Using MEAM in LAMMPS 22 Jul 2025, the bulk modulus is calculated for one candidate after another, in order to find which of 11 crystals of space group Cmmm that contain nickel reaches 181.5 GPa within 1.0 GPa. Earlier calculations provide the mean nearest-neighbour distance for every candidate, as shown below.

\begin{tabular}{lr}
\hline
candidate & mean nearest-neighbour distance (Å) \\
\hline
CoNi3 & 2.491 \\
MnCo2Ni5 & 2.486 \\
FeCoNi2 & 2.500 \\
MnFeNi6 & 2.505 \\
Cr5Ni & 2.461 \\
Mn2FeNi9 & 2.512 \\
MnFe2Ni5 & 2.500 \\
Fe7Co5Ni2 & 2.465 \\
MnFe2Ni9 & 2.504 \\
FeCoNi6 & 2.486 \\
Fe4Co3Ni & 2.467 \\
\hline
\end{tabular}

The choice is guided by earlier results for crystals of space group Cmmm that contain nickel: where the mean nearest-neighbour distance is larger, the bulk modulus mostly takes a smaller value. The first crystal calculated is MnFe2Ni9, with a result of 182.7 GPa. Since the value is too high, a candidate with a larger mean nearest-neighbour distance is chosen, namely MnFeNi6 (2.505 Å). The calculation gives 181.2 GPa. The search is thus complete: this crystal meets the requirement within the tolerance.